Using PBEsol in GPAW 26.7.0, we search for the share of Sc replaced by Al that gives Sc3InO6 (R3) an effective electron mass of 0.465 mₑ, within 0.010 mₑ. The settings available for the runs were 0, 33.3, 66.7 and 100 %, and no others.

Our first run is at 66.7 %, and it comes out at 0.412 mₑ. The result falls short of the target, and one run gives no direction, so the next run is at 33.3 %. It gives 0.463 mₑ. Since the result now agrees with the target within the tolerance, no further runs are needed.